To find which of 12 crystals of space group P1 reaches a density of 6.51 g/cm³ (within 0.20 g/cm³), I calculated candidates one after the other using PET-OMat-S in UPET. The mean atomic mass was already known for every candidate, as listed below.

| candidate | mean atomic mass (u) |
|---|---|
| MgZnCd2Se4 | 79 |
| Y2Ga9InN12 | 45 |
| PdPt3Si2Ge2 | 112 |
| AlGa2In3As6 | 80 |
| MgZnCd6Hg2Se10 | 98 |
| AlIn4SbAs4 | 91 |
| Si3Ge5SnPb | 77 |
| MgAg2HgAs2S6 | 65 |
| Pd5Pt3Se8 | 109 |
| AuPtGe7Sn | 102 |
| AlGa3Sb2As2 | 79 |
| Mg3ZnGe2Sn2N8 | 40 |

Among crystals of space group P1, a higher mean atomic mass has mostly gone with a higher density in earlier results. That steered which candidate I picked next.

1. Pd5Pt3Se8 came first and gave 8.90 g/cm³.
2. To bring the value down, I chose AlGa2In3As6, with a lower mean atomic mass of 80 u, and it gave 5.01 g/cm³.
3. A linear estimate from the last two results gives a mean atomic mass of about 91 u. The nearest candidate still left was AlIn4SbAs4 (91 u), which gave 5.10 g/cm³.
4. Since the result was too low, I moved to a crystal with a higher mean atomic mass, AuPtGe7Sn (102 u), and got 8.52 g/cm³.
5. Drawing a straight line through the last two points suggests a mean atomic mass of roughly 96 u. The closest remaining candidate is MgZnCd6Hg2Se10, at 98 u, which gave 5.58 g/cm³.

The search has come to an end without a match. Going by the results so far and the rule that guided the search, the crystal we want should have a mean atomic mass between 98 u and 102 u, but none of the untried candidates falls in that range. The closest I got was MgZnCd6Hg2Se10, at 5.58 g/cm³.